Finding the shear strain between [110] and [001] that gives SiGe (zinc blende) a target mean nearest-neighbour distance

This page tracks a search for the shear strain between [110] and [001] that brings the mean nearest-neighbour distance of SiGe (zinc blende) to 2.4073 Å within 0.0010 Å, with each run done in GPAW at the r2SCAN level. The settings open to us are 0, +1.8, +3.6 and +5.4 %, and no runs are possible in between.

The first run, at +1.8 %, gives 2.3966 Å. That is below the target. To see which way the value moves, we also ran at +3.6 % and obtained 2.3867 Å.

Fitting a straight line through the two most recent results gives about -0.1 %, and the nearest setting, 0 %, yields 2.4067 Å. That is close enough to the target of 2.4073 Å, and no further runs are needed.